Which thickness of a film with (010) faces gives TaW (Cmmm) a mean nearest-neighbour distance of 2.723 Å, within 0.005 Å? Runs with PET-MAD-S 1.6 in UPET settle it. The search is limited to 4.6, 9.3, 13.9 and 18.5 Å, as runs at other settings are not possible.

Starting at 13.9 Å gives 2.749 Å. Too high. One point gives no direction, so the next run is at 18.5 Å, with 2.761 Å. The last step went the wrong way. The next run goes to the other side, at 9.3 Å, and gives 2.724 Å. The result lies within the tolerance, so no further run is needed.

The runs, in the order in which they were carried out, are as follows.

| thickness (Å) | mean nearest-neighbour distance (Å) |
|---|---|
| 13.9 | 2.749 |
| 18.5 | 2.761 |
| 9.3 | 2.724 |